We wanted to find the biaxial strain in the (100) plane at which GeSnSb4Te8 (C2/m) had a volume per atom of 31.551 Å³, give or take 0.040 Å³. For that we ran rev-vdW-DF2 in VASP. Only the settings -1, 0, +1 and +2 % are admissible for the calculations.

We started at 0 % and got 31.852 Å³. Since stretching a crystal usually gives it more volume, and our value was too high, we went to -1 % next. It came out at 31.567 Å³. This was close enough to 31.551 Å³, so no further runs were needed.